At which biaxial strain in the (001) plane does the density of SrRuO3 (I4/mcm) reach 6.26 g/cm³, within 0.02 g/cm³? This section answers the question with PBE calculations in GPAW. Calculations are available at -2.4, -1.2, 0, +1.2 and +2.4 % and at no other settings.

As a starting point, we take 0 %. The result is 6.35 g/cm³.

We know that stretching a crystal usually lowers its density. With the current value too high, this points to +1.2 % as the next setting, which gives 6.25 g/cm³. This is within the tolerance, so the search ends after two runs.